Screening crystals that contain germanium for a target formation energy

Which of these 14 crystals that contain germanium has a formation energy of -0.52 eV/atom, within 0.06 eV/atom? I calculated the formation energy one candidate at a time with LAK in VASP.

The table lists the volume per atom of each candidate, known from previous calculations.

| candidate | structure | volume per atom (Å³) |
|---|---|---|
| Si4GeC | P3m1 | 17.66 |
| GeCO4 | F-43m | 15.22 |
| GeSn2N4 | P2_1/m | 15.55 |
| SiGeSn2 | P3m1 | 29.42 |
| GeSb2S4 | I-4m2 | 24.26 |
| MgGeN2 | R3m | 12.21 |
| Zr2SiGe | Pmmm | 19.38 |
| HfSiGe2O8 | Immm | 9.90 |
| Ge5C | P3m1 | 20.35 |
| Si4Ge3Sn | Pmm2 | 23.52 |
| GeTe | rock salt | 28.50 |
| Ta2Si3Ge | Amm2 | 15.18 |
| Mo2Si3Ge | Amm2 | 14.03 |
| Si4Ge3Sn3 | Imm2 | 26.09 |

Among crystals that contain germanium, a larger volume per atom has mostly gone with a higher formation energy in earlier results, so the search uses that as a guide.

Starting with GeSn2N4, the calculated formation energy is 0.05 eV/atom. That's too high, so next is a crystal with a smaller volume per atom: HfSiGe2O8, at 9.90 Å³. It gives -2.55 eV/atom. A linear estimate from the two most recent results suggests a volume per atom of approximately 14.31 Å³. The nearest remaining candidate is Mo2Si3Ge, with 14.03 Å³, which yields -0.27 eV/atom. The last two results, joined by a straight line, point to a volume per atom of about 13.58 Å³. Among the candidates left, MgGeN2 is nearest, with 12.21 Å³, and gives -0.53 eV/atom. That matches the target of -0.52 eV/atom, and the search is done after four runs.